Our task is to find, among 12 crystals of space group P-3m1, a crystal whose maximum zone-centre phonon frequency without LO shift equals 540.23 cm⁻¹ within 30.00 cm⁻¹. Calculations with LDA in VASP are carried out for one candidate at a time.

For each candidate, the volume per atom has already been calculated. The table gives these values.

```
candidate  volume per atom (Å³)
LaYO3                      14.2
ScGaCu2O4                  11.4
La2O3                      15.6
Ca2MgO3                    11.7
Ge2As2Te5                  26.1
Ce2ZrSe6                   24.3
BaSn2Bi2                   34.8
Sc2BN3                      9.0
HfSeS                      22.0
Sc2AlN3                    10.0
BaCa2Bi2                   38.1
BaPb2Bi2                   36.5
```

Since earlier results for crystals of space group P-3m1 show that a larger volume per atom mostly accompanies a lower maximum zone-centre phonon frequency without LO shift, we let the volume per atom guide the choice. The first candidate is La2O3. Its maximum zone-centre phonon frequency without LO shift comes out as 448.20 cm⁻¹. The value lies below the target, which points to a crystal with a smaller volume per atom. For Ca2MgO3, with 11.7 Å³, the result is 574.24 cm⁻¹. From a linear estimate based on the last two results, the target should lie at a volume per atom of about 12.8 Å³. The nearest candidate left is LaYO3 (14.2 Å³), which gives 552.51 cm⁻¹. This meets the requirement, and the search is complete after three runs.